The bulk modulus of SiGe (zinc blende) was calculated with GPAW 26.7.0 at the PBEsol level for several values of the share of Si replaced by Sn, until a value of 59 GPa was reached within 1 GPa. Only the settings 0, 25, 50, 75 and 100 % could be sampled in the calculations.

A first run at 0 % gave 82 GPa. The first run sat at the edge of the available settings and exceeded the target. The search therefore moved inward to 50 %, where the result was 65 GPa. From a straight line through the two most recent points, the target is expected at about 68 %. The run at 75 %, the nearest available setting, yielded 59 GPa. The deviation from the target of 59 GPa is smaller than the tolerance, and the search was stopped at this point.

The runs described above are summarized below in chronological order.

```
share replaced (%)  bulk modulus (GPa)
0                                   82
50                                  65
75                                  59
```